Determination of the pressure at which InAs (wurtzite) attains a specified volume per atom

For InAs (wurtzite), the pressure is to be found at which the volume per atom equals 28.0 Å³ within 0.1 Å³. Runs are made with r2SCAN in the unnamed code. No settings other than 0, 1, 2 and 3 GPa are available for runs.

Starting at 2 GPa, the calculation yields 27.6 Å³. So far the value is too low. It is known that pressure lowers the volume per atom, and the search is therefore moved to 1 GPa, where 28.0 Å³ results. The tolerance is met, and no further runs are needed. In all, two runs were made.